This work finds, by HSE06 calculations with VASP 6.6.1, the biaxial strain in the (11-20) plane for which the band gap of Al2In3P5 (R3m) equals 1.607 eV to within 0.030 eV. Prior to these calculations, the geometries were relaxed using r2SCAN. Runs are available at -3, -2, -1 and 0 % and at no intermediate values.

A first calculation at 0 % returns 1.957 eV. Starting from the outermost setting produced a result that was too high. This leaves one side of the range, and -1 % is tried next, giving 1.802 eV. A straight line through the last two runs reaches the target near -2.3 %. The nearest available setting, -2 %, gives 1.621 eV. This value is within the tolerance, and the search stops here after three runs.

The table below collects every run reported here, ordered as carried out.

<table>
<tr><th>strain (%)</th><th>band gap (eV)</th></tr>
<tr><td>0</td><td>1.957</td></tr>
<tr><td>-1</td><td>1.802</td></tr>
<tr><td>-2</td><td>1.621</td></tr>
</table>